# Search among crystals that contain oxygen for a given band gap

The question is which of 11 crystals that contain oxygen has a band gap of 0.96 eV, within 0.10 eV. I calculate the band gap with PBEsol in VASP 6.6.1, one candidate at a time. I collected the formation energy of the candidates from earlier calculations in the following table.

| candidate | structure | formation energy (eV/atom) |
|---|---|---|
| Ba3Sr2Ta2Nb2O15 | P3m1 | −3.078 |
| Sr2YVO6 | Fm-3m | −3.007 |
| RbScTiO4 | I4mm | −2.742 |
| Mg3Zn4CdO8 | R-3m | −1.842 |
| SrCu7O12 | Im-3 | −0.770 |
| MgZnAlGa3O8 | R3m | −2.277 |
| Sc2TiSbO6 | R3 | −2.819 |
| Zr2HfO6 | I4/mmm | −3.554 |
| CaLaMn2O6 | Fm-3m | −2.574 |
| Ba3TaGa3Si2O14 | P321 | −2.743 |
| Ca2AgO3 | C2/m | −2.088 |

Earlier results for crystals that contain oxygen show that those with a higher formation energy mostly have a smaller band gap. This relation guides the choice among the candidates.

The first calculation, for Ba3TaGa3Si2O14, gives a band gap of 3.80 eV.

The value lies above the target, which points to a higher formation energy. The next candidate is Mg3Zn4CdO8, with −1.842 eV/atom, and it yields 0.94 eV.

That is within tolerance of the target, so this is the crystal the search was for.